At which biaxial strain in the (001) plane does Ta5NbSb2 (P-4m2) have a mean nearest-neighbour distance of 2.713 Å, within 0.002 Å? The calculations below, done with LAK in VASP, answer this. We can only run the calculations at -2, -1, 0, +1 and +2 %.

The first run, at +2 %, gives 2.758 Å.

The value so far is too high. Since stretching a crystal usually moves its atoms apart, the next run was 0 %, which gave 2.747 Å.

Since the last step helped but not enough, the next setting is -1 %, which gives 2.732 Å.

From a straight line through the last two points, the target falls at about -2.3 %. At -2 %, the nearest setting, the result is 2.712 Å.

That is within the tolerance of the target, so the search ends here.